The task is to find, among 12 crystals of space group Pnma that contain selenium, one with a band gap of 1.92 eV, within 0.08 eV. Candidates are calculated one by one with PBEsol in VASP. Earlier calculations give the volume per atom for each candidate. The values are listed below.

| candidate | volume per atom (Å³) |
|---|---|
| TiSe | 16.9 |
| Y2Se2O | 21.3 |
| MnSe2 | 18.7 |
| Bi2Se2S | 26.7 |
| Cs2Se | 42.7 |
| LaLuSe3 | 26.4 |
| BaZrSe3 | 26.4 |
| AgPSe | 22.0 |
| K2Se3 | 29.3 |
| KNaSe | 27.5 |
| LaYSe3 | 27.3 |
| SnSe | 25.7 |

For crystals of space group Pnma that contain selenium, volume per atom and band gap mostly rise together in earlier results. A larger volume per atom thus points to a larger band gap. This rule is limited to crystals of space group Pnma that contain selenium.

1. First comes MnSe2. The calculated band gap is 0.00 eV.
2. The result is below the target, so we pick a crystal with a larger volume per atom. This is K2Se3, with 29.3 Å³. It yields 0.76 eV.
3. The value falls short. A larger volume per atom should help, so Cs2Se (42.7 Å³) is next. It gives 1.93 eV.

This crystal is the one we were looking for. The search ends after three runs.